For AlGa4As5 (I-4) I look for the biaxial strain in the (001) plane that brings the volume per atom to 22.30 Å³ within 0.02 Å³. The runs are LDA calculations done in VASP 6.6.1. I can only run calculations at the following settings: 0, +0.5, +1 and +1.5 %.

Beginning with +1.5 %, I get 22.53 Å³. I next try +0.5 %, because the current value is too high and stretching a crystal usually gives it more volume. The run gives 22.31 Å³. With this value inside the tolerance, the search is complete after two runs.